The volume per atom of ZnCuRh4O8 (F-43m) depends on the biaxial strain in the (111) plane. We look for the biaxial strain in the (111) plane that gives 11.27 Å³, within 0.02 Å³. For this we run PBE calculations in VASP. The runs are limited to -3.6, -2.4, -1.2 and 0 %.

The first setting tried is 0 %. It yields 11.41 Å³.

The last result was too high. The next step follows from the fact that stretching a crystal usually gives it more volume. We therefore try -2.4 %. The run gives 11.16 Å³.

The last two runs give a linear estimate of about -1.3 %. The nearest available setting is -1.2 %. There we get 11.28 Å³.

This value is close enough to the target. No further runs are needed.